Search for the share of P replaced by As at which AlP (zinc blende) reaches a given density

For AlP (zinc blende), the share of P replaced by As is varied until the density comes to 3.79 g/cm³ within 0.07 g/cm³. Runs use Quantum ESPRESSO with LDA. The available settings are 0, 25, 50, 75 and 100 %. Runs at other settings are not possible.

At 50 %, the first calculation gives 3.13 g/cm³. The value is too low. With only one run the direction is unknown, so the next run probes 25 % and gives 2.78 g/cm³.

The last two runs give a linear estimate of about 97 %, so the next run is at 100 %, the nearest available setting. It gives 3.78 g/cm³. With this result inside the tolerance, the search for 3.79 g/cm³ is complete.

All runs from the steps above are collected here in the order of execution.

| share replaced (%) | density (g/cm³) |
|---|---|
| 50 | 3.13 |
| 25 | 2.78 |
| 100 | 3.78 |